At which share of Zr replaced by Sn does the effective electron mass of Zr2Si2SO7 (Cm) come to 0.39 mₑ? The tolerance is 0.03 mₑ. To answer this, I ran LDA calculations in SIESTA. The set of possible settings is 0, 25, 50, 75 and 100 %, and no others can be run.

A first run is made at 50 %. It gives 0.54 mₑ. The first result is too high. It is not yet clear which way to go. To find out, a run at 100 % follows. It gives 0.29 mₑ. A straight line through the last two runs reaches the target at about 80 %. The nearest available setting is 75 %. It gives 0.37 mₑ. The target of 0.39 mₑ is met within the tolerance. The search took three runs.